## Which biaxial strain in the (010) plane gives Ga3InO6 (Cm) the minimum direct gap we want?

At which biaxial strain in the (010) plane does the minimum direct gap of Ga3InO6 (Cm) reach 3.43 eV, within 0.01 eV? We answer this with HSE06@PBE calculations in GPAW 26.7.0. Before these calculations, all structures were relaxed with PBEsol. The available runs cover -0.5, 0, +0.5 and +1 %, and no other settings.

Our first run is at 0 %. The result is 3.49 eV.
We are above the target. To find out which direction helps, we run at +0.5 % as well, which gives 3.44 eV.
The target is reached at +0.5 %, with 3.44 eV. In total, two runs were made.